At which biaxial strain in the (0001) plane does the density of Fe2Ni (CdI2 type) reach 8.037 g/cm³, within 0.020 g/cm³? This section answers the question with PET-OMat-S calculations in UPET. The set of allowed settings is limited to -2, -1, 0, +1 and +2 %.

As a starting point, we take 0 %. The result is 8.236 g/cm³. At this point the value is too high. It is known that stretching a crystal usually lowers its density, so the search moves to +2 %. The result there is 8.036 g/cm³. This meets the tolerance, and the search finishes.